This section determines, by calculation with LDA in GPAW 26.7.0, the biaxial strain in the (001) plane that gives Rb2PdTe2 (Immm) a mean nearest-neighbour distance of 2.997 Å to within 0.001 Å. At settings other than -1.5, 0, +1.5 and +3 %, no runs could be done.

The calculation at 0 % serves as a starting point and gives 2.995 Å.

It is known that stretching a crystal usually moves its atoms apart. With the current value too low, the search therefore moves to +1.5 %, where the result is 3.001 Å.

The target of 2.997 Å falls between the results for 0 % and +1.5 %, two adjacent settings, and outside the tolerance of both. The result for 0 %, 2.995 Å, is the closer. Connecting the two results by a straight line gives about +0.5 % as the point where the target is reached.